# Solution: choosing the biaxial strain in the (0001) plane that gives TiTa2NbN4 (P3m1) its wanted mean nearest-neighbour distance

Sought is the biaxial strain in the (0001) plane that brings the mean nearest-neighbour distance of TiTa2NbN4 (P3m1) to 2.1652 Å, to within 0.0007 Å, as calculated with PBEsol in the unnamed code. The setting must be one of -0.5, 0, +0.5 and +1 %, as no other runs are possible.

To begin, +0.5 % is tried, giving 2.1699 Å.

The value so far is too high. Since stretching a crystal usually moves its atoms apart, the next setting is 0 %, which gives 2.1655 Å. This is within the tolerance, so the search ends here.